Task: among 12 crystals of space group Pc, find one with a formation energy of -0.592 eV/atom, within 0.100 eV/atom. Each candidate is calculated separately with PBE in VASP.

Earlier calculations give the volume per atom of each candidate, listed in the table below.

| candidate | volume per atom (Å³) |
|---|---|
| Al3Ga3Sb2As4 | 25.8 |
| ZrTiO4 | 11.2 |
| ZrWO4 | 11.3 |
| HfSiO4 | 9.9 |
| WMoO4 | 10.3 |
| HfWSe4 | 22.5 |
| Ga3InO6 | 10.5 |
| HfTiO4 | 11.0 |
| Zn3Cd3Te2Se2S2 | 27.1 |
| ScTaO4 | 11.2 |
| WSnO5 | 14.2 |
| K2CdPbSbP | 36.1 |

Among crystals of space group Pc, earlier results show that a larger volume per atom mostly goes with a higher formation energy. We use this to choose the next candidate.

The first candidate is HfTiO4, with a formation energy of -3.294 eV/atom. That is too low, so the next candidate should have a larger volume per atom: Zn3Cd3Te2Se2S2, with 27.1 Å³. It gives -0.582 eV/atom. That is within the tolerance, so this crystal is the answer, found after two runs.